This search concerns Mg2TiGeO6 (R3) and its minimum direct gap. The target is 3.424 eV, with a tolerance of 0.006 eV. The setting to vary is the biaxial strain in the (0001) plane, and the runs use LDA in VASP. The available settings are limited to -3, -2, -1 and 0 %.

A first calculation at -1 % yields 3.382 eV.
The first value lies below the target. One run cannot tell which way to move. A second run at -2 % gives 3.423 eV.
This is within the tolerance of the target. The search stops here.